Matching a target effective hole mass within a set of crystals of four elements

Goal: an effective hole mass of 0.510 mₑ, within 0.070 mₑ. Candidates: 10 crystals of four elements. Method: PBE in VASP 6.6.1, one candidate per run. Each candidate's minimum direct gap has been calculated before. The values are listed below.

| candidate | structure | minimum direct gap (eV) |
|---|---|---|
| Cd4P6ICl | C2 | 1.54 |
| TiCu2WO6 | R3 | 0.56 |
| PbBiSbO6 | P312 | 1.33 |
| Na3ScI4F2 | I4/mmm | 2.65 |
| SiGeSn2O8 | Pm | 1.18 |
| LaSc2BiO6 | R32 | 1.87 |
| Zn3Cd2Se2S3 | R3m | 0.68 |
| AlGa3In2N6 | Pm | 0.56 |
| KLuSn2O6 | Amm2 | 1.85 |
| Sr2NbInN4 | C2/m | 1.01 |

Earlier results for crystals of four elements show that a larger minimum direct gap mostly goes with a larger effective hole mass. This guides the choice. For Na3ScI4F2, the first candidate, the effective hole mass is 2.013 mₑ. The result is above the target. Next: a crystal with a smaller minimum direct gap, namely KLuSn2O6 (1.85 eV). Result: 1.642 mₑ. This is too high. So the next crystal should have a smaller minimum direct gap. We take Sr2NbInN4, with minimum direct gap 1.01 eV. It gives 0.483 mₑ. So the search ends with this crystal, close enough to 0.510 mₑ.